We sought which of 16 crystals of space group P1 that contain nitrogen has a Young's modulus of 69.34 GPa, within 6.00 GPa, calculating the Young's modulus one candidate at a time with SevenNet-l3i5 in SevenNet 0.13.0.

The following table collects the volumes per atom of the candidates, which are known from earlier calculations.

```
candidate,volume per atom (Å³)
GaInP2N4O2,12.834
Ga2In2SbN3,18.715
ZrTiSi2N4O2,14.935
HfSi4PbN8,11.406
Si4GeSnN8,11.021
Mg4Zr2SiGeN8,13.138
HfSiGe2N4O2,15.116
Al2GaInSbN3,16.319
YScIn2N4,13.118
SiGe3N4O2,13.633
SiGe2CN4O2,11.461
ZrHfTi2N4O2,11.776
YSc2In2N5,12.848
Mg4Hf2SiGeN8,12.980
Al2Ga4PN5,12.547
Al3Ga3PN5,12.362
```

Among crystals of space group P1 that contain nitrogen, a larger volume per atom has mostly gone with a lower Young's modulus in earlier results, and the choice of candidates is guided by this.

We began with Mg4Zr2SiGeN8, whose Young's modulus comes out as 147.33 GPa. Being too high, this led us to a candidate with a larger volume per atom, namely HfSiGe2N4O2 (15.116 Å³), for which the calculation gives 107.58 GPa. On a linear estimate, the target should be met at a volume per atom near 17.019 Å³. Al2GaInSbN3, with a volume per atom of 16.319 Å³, is the nearest of the remaining crystals and gives 65.97 GPa. With this result, the search has found the crystal it was looking for, after three runs.